Goal: find among 9 crystals of three elements a crystal whose elastic constant C33 is 102.36 GPa, within 10.00 GPa. Each candidate was calculated separately with PET-OMAD-S in UPET.

The table below lists the mean nearest-neighbour distance of each candidate, taken from earlier calculations.

| candidate | structure | mean nearest-neighbour distance (Å) |
|---|---|---|
| Mg2SeS | P-4m2 | 2.486 |
| ScNbC2 | R-3m | 2.237 |
| In3Sb2As | P3m1 | 2.728 |
| BaSiF6 | R-3m | 1.842 |
| Sc2GaCu | P4/mmm | 2.831 |
| CdPbTe2 | P3m1 | 2.885 |
| CaMoSe4 | I4_1/a | 2.433 |
| TaNb2P3 | I4/mmm | 2.460 |
| HfMo2N3 | P-3m1 | 2.167 |

For crystals of three elements, earlier results indicated that the elastic constant C33 is mostly lower where the mean nearest-neighbour distance is larger. The choice was guided by this.

For TaNb2P3, the first candidate, the result was 305.29 GPa. The value was above the target. We moved to a larger mean nearest-neighbour distance and took CdPbTe2 (2.885 Å), which gave 42.94 GPa. A linear estimate gave about 2.789 Å for the mean nearest-neighbour distance. The closest candidate left was Sc2GaCu, with 2.831 Å, and it came out at 115.72 GPa. No crystal was found. The rule used for the search, together with the results up to that point, placed the required mean nearest-neighbour distance between 2.831 Å and 2.885 Å. None of the remaining candidates had a value there. Of the crystals computed, Sc2GaCu came closest, with 115.72 GPa.